Question: which of 11 films that contain gallium has a minimum direct gap of 1.780 eV, within 0.100 eV? The minimum direct gap is calculated one candidate at a time with PBEsol in VASP 6.6.1. From earlier calculations, the mean nearest-neighbour distance of each candidate is known:

\begin{tabular}{lrrr}
\hline
candidate & crystal structure & film & mean nearest-neighbour distance (Å) \\
\hline
Al5GaN6(10-10) & P31m & 14.1 Å & 1.86 \\
Ga2O3(0001) & R-3c & 11.2 Å & 1.89 \\
GaIn4As5(100) & I-4 & 14.2 Å & 2.59 \\
AlGa2SbAs2(010) & Imm2 & 10.3 Å & 2.48 \\
Ga2In3As5(11-20) & R3m & 6.3 Å & 2.52 \\
GaInBP3(11-20) & P3m1 & 3.7 Å & 2.12 \\
AlGaSi2O7(001) & – & 9 Å, Ga at the surface & 1.65 \\
Ga4CdSb4S(11-20) & R3m & 6.4 Å & 2.56 \\
Ga2InSb2P(010) & Imm2 & 4.3 Å & 2.52 \\
Al2Ga2SbP2Cl3(100) & – & 10 Å, Sb at the surface & 2.37 \\
Ga3Sb2P(100) & Imm2 & 4.2 Å & 2.41 \\
\hline
\end{tabular}

Earlier results for films that contain gallium show that those with a larger mean nearest-neighbour distance mostly have a smaller minimum direct gap. This guides the choice of the next candidate.

1. The first candidate is Ga3Sb2P(100). Its minimum direct gap comes out as 1.400 eV.
2. Too low. GaInBP3(11-20), whose mean nearest-neighbour distance is 2.12 Å, is smaller in mean nearest-neighbour distance and gives 1.615 eV.
3. Drawing a straight line through the last two results gives about 1.90 Å for the mean nearest-neighbour distance. Of those left, Ga2O3(0001) (1.89 Å) is nearest: 2.827 eV.

The search ended without a match. Based on the results so far and the search rule, the wanted crystal should have a mean nearest-neighbour distance between 1.89 Å and 2.12 Å, but none of the untried candidates falls in that range. The closest result was that of GaInBP3(11-20), at 1.615 eV.